## A hunt through films with (010) faces for a target minimum direct gap

We are looking for a crystal with a minimum direct gap of 1.57 eV, within 0.07 eV, among 13 films with (010) faces. The minimum direct gap of each candidate is calculated with LDA in GPAW, one by one.

We can start from earlier results, which give the following values of mean nearest-neighbour distance for the candidates.

| candidate | crystal structure | film | mean nearest-neighbour distance (Å) |
|---|---|---|---|
| Ge2SiN4(010) | P2_1/m | 6.0 Å | 1.72 |
| AlIn3As4(010) | Cm | 10.5 Å | 2.51 |
| AlGa4As5(010) | Cm | 4.0 Å | 2.38 |
| GeSnS2(010) | Cm | 5.8 Å | 2.42 |
| YTaO4(010) | P2/c | 10.7 Å | 1.94 |
| SiGeN2O(010) | Cc | 5.6 Å | 1.67 |
| Bi3SbTe5Se(010) | Cm | 8.6 Å | 2.82 |
| BiSeI(010) | Pnma | 8.4 Å | 2.77 |
| BaZn2As2(010) | Pnma | 8.4 Å | 2.57 |
| GeSe2(010) | Fdd2 | 15.5 Å | 2.36 |
| GaAlAs2(010) | Cm | 9.9 Å | 2.42 |
| Al2GaP3(010) | Imm2 | 17.5 Å | 2.34 |
| Sc2GeTe3Se(010) | Imm2 | 5.7 Å | 2.67 |

Earlier results for films with (010) faces offer a useful guide: those with a larger mean nearest-neighbour distance mostly have a smaller minimum direct gap. Our first calculation, for GeSe2(010), gives 1.30 eV. The value lies below the target. A crystal with a smaller mean nearest-neighbour distance should help, so Al2GaP3(010) (2.34 Å) is next, giving 1.57 eV. This is the crystal we were looking for.